Among 16 crystals of space group P-4m2 that contain sulfur, we look for a band gap of 1.70 eV, within 0.10 eV. Calculations with PBE in VASP test the candidates one after another. Each candidate comes with a known mean atomic mass:

```
candidate,mean atomic mass (u)
Cd4Se3S,89.83
TlAgS2,94.09
Sc2Ga4S,57.27
MgCd2S3,57.55
MgBe2SO2,17.73
Mg2SO,24.17
Ga2PdS3,57.01
Mg3ZnS4,33.32
Mg3CdS4,39.20
Hf2WS2,120.99
Zn4SeS3,54.58
Cd4SeS3,78.10
BeCd3S2,68.39
Be3CdS4,33.46
In2S,87.23
Zn2SeS,60.45
```

We can use a trend here. Earlier results for crystals of space group P-4m2 that contain sulfur show that the band gap is mostly smaller where the mean atomic mass is higher. This points to the next candidate.

First up: Mg3ZnS4, with a band gap of 2.87 eV. The value is above the target. Next is Zn2SeS, with a higher mean atomic mass of 60.45 u. It gives 1.48 eV. A straight line through the last two results puts the target at a mean atomic mass of about 56.16 u. Of those left, Ga2PdS3 comes nearest, at 57.01 u. It gives 0.00 eV. This goes against the rule of thumb. Ga2PdS3 moved the result away from the target. Other factors matter besides mean atomic mass. The search continues. Since the value falls short of the target, the next candidate has a lower mean atomic mass. This is Be3CdS4 (33.46 u), which yields 2.87 eV. Next comes a linear estimate: a mean atomic mass of about 43.06 u. That points to Mg3CdS4, whose mean atomic mass is 39.20 u. It gives 2.53 eV. Above target, so the search turns to a higher mean atomic mass. Zn4SeS3 has 54.58 u and gives 1.70 eV. Close enough. This is the crystal with a result near 1.70 eV, and no more candidates are needed.